Finding the biaxial strain in the (110) plane that gives Fe4SbAs (P4mm) a chosen volume per atom

For Fe4SbAs (P4mm) we are looking for the biaxial strain in the (110) plane that gives a volume per atom of 13.311 Å³, with a tolerance of 0.010 Å³. The calculations use PBEsol in VASP. Keep in mind that runs are possible only at -3.6, -2.4, -1.2 and 0 %, and at no other setting.

A first run at 0 % gives 13.599 Å³. The value so far is too high. We know that stretching a crystal usually gives it more volume, so the next setting should be on the side this points to. That is −2.4 %, and it gives 13.343 Å³. The last step helped but didn't go far enough. At −3.6 %, further along, we get 13.311 Å³. This one is on target: −3.6 % gives 13.311 Å³. In all, we needed three runs.